Using PBEsol in VASP, we calculate the maximum zone-centre phonon frequency without LO shift of 8 crystals of space group Immm that contain chlorine one at a time until one reaches 203.9 cm⁻¹, within 5.0 cm⁻¹. Earlier calculations provide the mean nearest-neighbour distance for each of the candidates, which we collect in the table below.

| candidate | mean nearest-neighbour distance (Å) |
|---|---|
| Cs3BrCl2 | 3.4565 |
| Li2AgCl3 | 2.5425 |
| KIn2Cl3 | 3.1145 |
| KNa2Cl3 | 2.8197 |
| K3Na2Cl5 | 2.9069 |
| Li5BrCl4 | 2.5223 |
| KAg2Cl3 | 2.6998 |
| Ag5I2Cl3 | 2.7555 |

Among crystals of space group Immm that contain chlorine, a larger mean nearest-neighbour distance has mostly gone together with a lower maximum zone-centre phonon frequency without LO shift in earlier results. This trend, which we apply only within crystals of space group Immm that contain chlorine, guides our choice. Li5BrCl4 is calculated first, and its maximum zone-centre phonon frequency without LO shift is 376.3 cm⁻¹. The result is too high, so we pick K3Na2Cl5, which has a larger mean nearest-neighbour distance of 2.9069 Å. Its calculation gives 203.1 cm⁻¹. This is the crystal we were looking for, so the search ends here after two runs.